The task is to determine the biaxial strain in the (010) plane at which the minimum direct gap of Zn4TeSeS2 (Pmm2) reaches 1.277 eV, within 0.009 eV. This is addressed by calculations with TPSS in VASP. Calculations are available only at the following settings: -3, -2, -1 and 0 %.

At 0 %, the initial run gives 1.316 eV. With the first run at the limit of the range giving too high a value, the remaining settings all lie on one side of it. Of these, -2 % is taken next. The result is 1.251 eV. A linear estimate from the last two runs places the target near -1.2 %. The run is therefore made at -1 %, the closest available setting, and gives 1.295 eV. Although the results for -2 % and -1 % enclose the target of 1.277 eV, neither lies within the tolerance, and no setting between them is available. The closest result is 1.295 eV, obtained with -1 %. A linear estimate puts the required setting at about -1.4 %.